To find a crystal among 11 crystals that contain boron with a formation energy of -0.6102 eV/atom to within 0.0400 eV/atom, sequential LDA calculations were carried out in VASP. Earlier calculations had provided the volume per atom for every candidate, as summarised in the following table.

```
candidate        volume per atom (Å³)
NbV2B3 (I4/mmm)                 10.27
CoCuBC (Amm2)                    7.87
BAs (NiAs type)                 12.02
Mn2Fe5NiB4 (Pm)                  8.28
B4PN3 (P3m1)                     7.01
B3PN2 (Imm2)                     7.51
In3BN4 (Cm)                     12.52
GaB2AsN2 (Cm)                    9.81
B3P2N (Cmcm)                    12.84
GaB3As4 (R3m)                   15.34
GaB2PN2 (P3m1)                   9.49
```

Among crystals that contain boron, a larger volume per atom had mostly gone with a higher formation energy in earlier results, and this was used to select the next candidate.

We began with In3BN4, which gave -0.1390 eV/atom. The result exceeded the target, so a candidate with a smaller volume per atom was calculated next. For NbV2B3, with 10.27 Å³, the result was -0.4324 eV/atom. A linear estimate based on the last two results gave a volume per atom of about 8.91 Å³. The candidate GaB2PN2, with 9.49 Å³, was closest and resulted in -0.5958 eV/atom. The result met the target of -0.6102 eV/atom within the tolerance, and this crystal was taken as the one sought.